Here, 10 crystals that contain chromium are candidates. One of them should have a minimum direct gap of 0.485 eV, within 0.070 eV. The candidates are calculated one by one with PBEsol, using Quantum ESPRESSO 7.5. For each candidate, mean nearest-neighbour distance has already been calculated. The results are given in the table.

```
candidate  structure  mean nearest-neighbour distance (Å)
CaCrO4      I4_1/amd                               1.7653
MgCrO4      I4_1/amd                               1.7176
LiCr4SbO8      I-4m2                               1.9957
ZnCr2O4     I4_1/amd                               1.9603
CrBeN2      P6_3/mmc                               1.9024
SrCrO4      I4_1/amd                               1.7928
CrSi2         P6_222                               2.4530
CrSi2         P6_422                               2.4530
CrBO3           R-3c                               1.5028
CrPb2O5         C2/m                               1.8919
```

Among crystals that contain chromium, a larger mean nearest-neighbour distance has mostly been found together with a smaller minimum direct gap. The choice of candidates is guided by this.

A first calculation is made for CrBeN2. It gives 1.559 eV.

The value is too high. The next candidate, CrSi2 (P6_422), has a larger mean nearest-neighbour distance (2.4530 Å). For it, 0.526 eV is obtained.

The target of 0.485 eV is met by this crystal. The search stops here.